Screening crystals that contain iron for a crystal with a given maximum atomic spin moment

We search 14 crystals that contain iron for a maximum atomic spin moment of 3.186 μB, within 0.020 μB, running LDA in SIESTA for one candidate at a time. The crystal structures had been relaxed with r2SCAN before these calculations. Earlier calculations give the following values of density of states near the Fermi level for the candidates:

```
candidate           DOS within 0.2 eV of the Fermi level (states/eV per atom)
MnFeCo2Ni4 (Pmm2)                                                         1.1
Mg2FeBr6 (Fm-3m)                                                          0.8
Fe5Co2Ni2Pt (P4mm)                                                        1.0
TaFePb2O6 (P4/mmm)                                                        0.3
FeNi6Pd (P4/mmm)                                                          1.2
MnFe3 (Cu3Au type)                                                        1.7
Sr2TaFeO6 (P4/mmm)                                                        0.3
Fe2O3 (R-3c)                                                              1.3
Ca2TaFeO6 (P4/mmm)                                                        0.3
BaHfFe2O6 (R32)                                                           0.5
SrHfFe2O6 (R32)                                                           0.6
FeNiPt2 (P4/mmm)                                                          1.0
TiAlFe2 (Heusler)                                                         0.9
Ba2NbFeO6 (P4/mmm)                                                        0.3
```

Among crystals that contain iron, a higher density of states near the Fermi level has mostly gone with a smaller maximum atomic spin moment in earlier results, and this guides which candidate we try.

1. We start with SrHfFe2O6. Its maximum atomic spin moment comes out as 2.974 μB.
2. That's too low, so next is a crystal with a lower density of states near the Fermi level: BaHfFe2O6, at 0.5 states/eV per atom. It gives 3.179 μB.

This crystal meets the target, and the search ends after two runs.